Which of the crystals of space group I4_1/amd has the wanted maximum atomic spin moment

Of 8 crystals of space group I4_1/amd, I want the one whose maximum atomic spin moment is 2.46 μB, within 0.09 μB. Calculations with PBEsol in GPAW 26.7.0 are done for one candidate at a time.

The following table shows the mean nearest-neighbour distance of the candidates, as obtained in earlier calculations.

| candidate | mean nearest-neighbour distance (Å) |
|---|---|
| VO2 | 1.910 |
| FeCo | 2.452 |
| MgFe2O4 | 1.990 |
| FeNi | 2.483 |
| CaTi2S4 | 2.449 |
| Cu2SiO4 | 1.738 |
| FePt | 2.652 |
| Cu2OF2 | 1.907 |

For crystals of space group I4_1/amd, those whose mean nearest-neighbour distance is larger have mostly had a maximum atomic spin moment that is larger as well, according to earlier results. That guides which candidate comes next.

The calculation for CaTi2S4, the first candidate, gives 0.56 μB.

That is too low, so the next candidate should have a larger mean nearest-neighbour distance: FeNi, with 2.483 Å. It gives 2.56 μB.

The result is above the target. I turn to a crystal with a smaller mean nearest-neighbour distance, FeCo (2.452 Å), which gives 2.43 μB.

This is the crystal that was looked for, so the search ends here.